# Selection of crystals that contain gallium by bulk modulus

The task is to identify which of 14 crystals that contain gallium has a bulk modulus of 54 GPa, within 5 GPa. The bulk modulus is calculated for one candidate at a time with PBEsol in the unnamed plane-wave code. For each candidate, the volume per atom is already known from previous calculations and is listed below.

| candidate | structure | volume per atom (Å³) |
|---|---|---|
| AlGa3Te2S4 | Cm | 25.1 |
| GaCuO2 | R-3m | 10.9 |
| Ga2In2Sb3As | Cm | 29.9 |
| SrGa2Ir3 | P6/mmm | 17.4 |
| GaSb | zinc blende | 28.5 |
| GaAl3As4 | Pm-3m | 18.2 |
| YGa2InO6 | P-3m1 | 11.9 |
| Ga3In2AsN4 | P1 | 14.7 |
| GaCuC2O6 | R-3 | 9.3 |
| Sc2Ga2As3N | I4/mmm | 17.4 |
| Al2Ga4SbP5 | Pm | 21.5 |
| Y2GaInO6 | P-6m2 | 13.2 |
| GaInAs2 | R3m | 25.4 |
| Ga4SiSnO10 | Amm2 | 11.0 |

Previous results for crystals that contain gallium suggest that a larger volume per atom is mostly accompanied by a lower bulk modulus. The next candidate is chosen on this basis. The first candidate is SrGa2Ir3, whose bulk modulus comes out as 168 GPa. The result lies above the target, so Ga2In2Sb3As is taken next because of its larger volume per atom of 29.9 Å³. It gives 50 GPa. This is the crystal in question, and no further candidates are examined.